**Locating the share of Ni replaced by Pt at which Ni8Si3Ge (Pm) attains a given longitudinal speed of sound**

The aim here is to find the share of Ni replaced by Pt for which Ni8Si3Ge (Pm) has a longitudinal speed of sound of 4.07 km/s, within 0.04 km/s, using PET-OMat-S calculations in UPET 0.3.1. Runs are limited to 12.5, 62.5, 75 and 100 %, and no intermediate settings are available.

A first calculation is made at 100 % and gives 3.79 km/s.

A value that is too low at the outermost setting leaves only one direction for the search. The next run therefore used 62.5 %, and the value obtained was 4.08 km/s.

This lies within the tolerance, and the search is complete after two runs in total.

Between the runs, the value 4.07 km/s itself would correspond to roughly 63.8 %.